The aim was to find the biaxial strain in the (0001) plane at which the strain normal to the plane of Ge (P6_3/mmc) reached 0.758 %, within 0.200 %. This was determined by calculations with GFN1-xTB in tblite 0.8.0. The calculations were restricted to -2.4, -1.2, +1.2 and +2.4 %, and no other settings were available.

The initial setting was +2.4 %, for which -1.630 % was obtained. The current value was too low, and because a crystal that is stretched in a plane usually gets thinner across it, the search turned to the side this implied. At -1.2 % the result was 0.804 %. This met the target of 0.758 % within the tolerance, and no further runs were made. Interpolation between the runs indicated that exactly 0.758 % would be reached at about -1.13 %.